Aim: the biaxial strain in the (110) plane that brings the strain normal to the plane of ZrNbSi2O8 (I-4m2) to 4.1 %, within 0.4 %. Method: PET-OMAD-S in UPET 0.3.1. The set of settings I can compute is fixed to -3, -1.5, +1.5 and +3 %, and no other setting can be checked.

I start at -1.5 %. The result is 1.9 %.
The last run left the value too low. Given that a crystal that is stretched in a plane usually gets thinner across it, the next setting should be -3 %. With it I get 3.9 %.
The result lies within the tolerance. I end the search after two runs.